This search went through 14 sheets that contain bismuth to find one with an ionisation energy of 6.239 eV, within 0.050 eV, with the ionisation energy obtained for each candidate in turn from PBE+D3(BJ) calculations in Quantum ESPRESSO. The mean nearest-neighbour distance of each candidate was already known from earlier calculations and is listed below.

```
candidate,form,mean nearest-neighbour distance (Å)
Bi4TeSe5,2 layers,2.9165
InBiSe3,2 layers,2.7716
NaBiCl4,single layer,2.7306
BiSbTe2S,single layer,2.9619
Bi2S2O,single layer,2.5011
BiSbS2I2,2 layers,2.7599
Bi2Te3,3 layers,3.0983
Bi2Te2S,2 layers,3.0068
Al2Cu2Bi2S3Cl8,single layer,2.2336
BiSbTe3,2 layers,3.0568
Bi2TeSe2,"turned 180°, Se over Bi",2.9417
BiSbTeSe2,2 layers,2.9033
LaBiS2O,2 layers,2.5169
Bi2S3,"parallel, S over S",2.7753
```

Earlier results for sheets that contain bismuth showed that those with a larger mean nearest-neighbour distance mostly had a lower ionisation energy, and this guided the choice of candidates. Bi4TeSe5 was taken first, and its ionisation energy came out at 5.521 eV. Because the last result was too low, NaBiCl4, with a smaller mean nearest-neighbour distance of 2.7306 Å, was calculated next and gave 7.577 eV. A linear estimate from the last two results placed the target near a mean nearest-neighbour distance of 2.8516 Å. The closest remaining candidate was BiSbTeSe2 (2.9033 Å), which gave 5.308 eV. Drawing a straight line through the last two results gave a mean nearest-neighbour distance of about 2.8324 Å for the target. We chose Bi2S3, whose mean nearest-neighbour distance of 2.7753 Å was nearest among those left, and obtained 6.269 eV. This crystal met the requirement, and no further candidates were checked.